The task is to find, among 12 crystals of space group Amm2, one with a Debye temperature of 297 K ± 10 K. The candidates are calculated one after another with PET-OMat-S in UPET 0.3.1. The mean nearest-neighbour distance of each candidate is known from earlier calculations and is listed below.

```
candidate     mean nearest-neighbour distance (Å)
TaCr2WP4                                   2.3829
ScNbSi2                                    2.6618
TaMnFe                                     2.4690
Co9Ag                                      2.4471
TaW2CN2                                    2.1992
Co3Ni3W2                                   2.5128
TiNbAl3NiRu4                               2.5789
RbKBaSr5                                   4.3132
ZrNbIr2                                    2.6658
MgCdHg2Te3S                                2.7061
Zr2VW3Si3                                  2.5825
Mg5Ag3                                     2.8547
```

For crystals of space group Amm2, earlier results suggest that a larger mean nearest-neighbour distance usually comes with a lower Debye temperature, so the choice follows that trend.

We start with ScNbSi2, which gives 370 K. A candidate with a larger mean nearest-neighbour distance should bring the value down. The next one is Mg5Ag3, whose mean nearest-neighbour distance is 2.8547 Å, and it gives 253 K. Linear estimate from the last two results: the target should lie at a mean nearest-neighbour distance near 2.7822 Å. The closest remaining candidate is MgCdHg2Te3S, with 2.7061 Å. Its result is 156 K. Against the rule of thumb, MgCdHg2Te3S lies further from the target than the previous candidate. Factors other than the mean nearest-neighbour distance also play a part. The search continues. A candidate with a smaller mean nearest-neighbour distance should bring the value up. The next one is ZrNbIr2, whose mean nearest-neighbour distance is 2.6658 Å, and it gives 302 K. The search ends with ZrNbIr2, which gives 302 K, close enough to 297 K. This took four runs.